This search targets a minimum direct gap of 1.28 eV, within 0.01 eV, for MgZn2CdO4 (Pm), varying the biaxial strain in the (010) plane. All runs use r2SCAN in VASP. The crystal structures had been relaxed beforehand with PBEsol. Calculations are available only at the following settings: -1, 0, +1 and +2 %.

A first calculation at +2 % gives 1.17 eV. The first run used the extreme setting at one end of the available range, and its value was already too low. Only settings on one side of it could therefore raise the value, and the next run used +1 %, which gave 1.23 eV. A straight line through the last two runs reaches the target at about +0.2 %. The nearest available setting is 0 %, which gives 1.28 eV. The deviation from the target is within the tolerance. The search therefore ends.